## Screening of crystals of space group Cmc2_1 for a target formation energy

The task is to find, among 13 crystals of space group Cmc2_1, one with a formation energy of -2.5563 eV/atom within 0.1000 eV/atom. Candidates are calculated one by one with PBE in SIESTA. The volume per atom of each candidate is known from earlier calculations and is listed below.

```
candidate  volume per atom (Å³)
Na2GeO3                   14.57
NaCuO2                    12.49
AlGa2P3                   21.24
Li2GeO3                   11.23
Pt4Si3Ge                  15.91
PdPt2Se3                  19.67
LaAsO4                    13.05
Y3ScO6                    13.76
PdPt2S3                   18.39
MgZn2O3                   12.33
Sc2SiO5                   11.73
PdPt2Te3                  22.70
MgCo2O3                   11.59
```

Earlier results for crystals of space group Cmc2_1 show that those with a larger volume per atom mostly have a higher formation energy. This guides the choice among the candidates. For the first candidate, AlGa2P3, the formation energy comes out as -0.4840 eV/atom. The result is too high. A crystal with a smaller volume per atom follows, Y3ScO6 at 13.76 Å³, and gives -3.6091 eV/atom. A straight line through the last two results puts the target at a volume per atom of about 16.28 Å³. Of the crystals left, Pt4Si3Ge comes nearest (15.91 Å³) and gives -0.6014 eV/atom. The last two results, joined by a straight line, call for a volume per atom near 14.51 Å³. Among those left, Na2GeO3 (14.57 Å³) is closest. It gives -1.7581 eV/atom. After four runs, no crystal has been found. The results and the guiding rule place the volume per atom of the wanted crystal between 13.76 Å³ and 14.57 Å³. None of the remaining candidates has a volume per atom in this interval. The nearest value, -1.7581 eV/atom, belongs to Na2GeO3.